**Finding the biaxial strain in the (0001) plane that gives AlGaBAs3 (P3m1) a chosen maximum zone-centre phonon frequency without LO shift**

Our target is a maximum zone-centre phonon frequency without LO shift of 603 cm⁻¹ for AlGaBAs3 (P3m1), with a tolerance of 1 cm⁻¹. The setting we vary is the biaxial strain in the (0001) plane, and each run uses PBE in the unnamed code. The available settings are -0.8, 0, +0.8 and +1.6 %. Calculations at any other setting cannot be requested.

At 0 %, the first calculation gives 613 cm⁻¹. The result lies above the target. A second run at +0.8 % is needed to find the direction, and it gives 611 cm⁻¹. The last step went the right way but not far enough, so the next run is at +1.6 %, further on. It gives 603 cm⁻¹. With that, the target is reached within the tolerance and the workflow stops.

Here is the full list of runs, kept in the same order as they were made.

| strain (%) | max. phonon at Γ, no LO shift (cm⁻¹) |
|---|---|
| 0 | 613 |
| 0.8 | 611 |
| 1.6 | 603 |